We want the biaxial strain in the (0001) plane at which ZnCdO2 (P3m1) has a density of 6.015 g/cm³, within 0.009 g/cm³. To find it, runs are made with PBE in VASP. Calculations can be run only at the following settings: -1, 0, +1 and +2 %.

At 0 %, the starting point, the result is 5.951 g/cm³. The value so far is too low. Since stretching a crystal usually lowers its density, the next setting to try is −1 %, which gives 6.018 g/cm³.

This is within the tolerance of the target, and the search is complete. An interpolation between the runs puts the point of exactly 6.015 g/cm³ at roughly −0.96 %.